# Tuning Mg3Sb2 (P-3m1) to a set bulk modulus through the pressure

For Mg3Sb2 (P-3m1), the pressure is changed until the bulk modulus comes to 56.03 GPa, within 0.70 GPa. Method: PBEsol. Program: VASP 6.6.1. Runs are available only at 0, 1, 2 and 3 GPa.

First run: 0 GPa, giving 45.48 GPa. Since the first value was too low and came from an end setting, the search can only move one way. It moves to 1 GPa, which gives 49.68 GPa. The last step went the right way, but not far enough. The next run is at 2 GPa, further on. It gives 53.81 GPa. A straight line through the two latest runs meets the target at about 2.5 GPa. At 3 GPa, the nearest setting, the run gives 57.47 GPa. Neither 2 GPa nor 3 GPa gives a result within the tolerance, though 56.03 GPa lies between the two. The best available is 3 GPa, which gives 57.47 GPa. Interpolating linearly gives about 2.6 GPa for the target.

All runs are listed below in the order in which they were made.

```
pressure (GPa)	bulk modulus (GPa)
0	45.48
1	49.68
2	53.81
3	57.47
```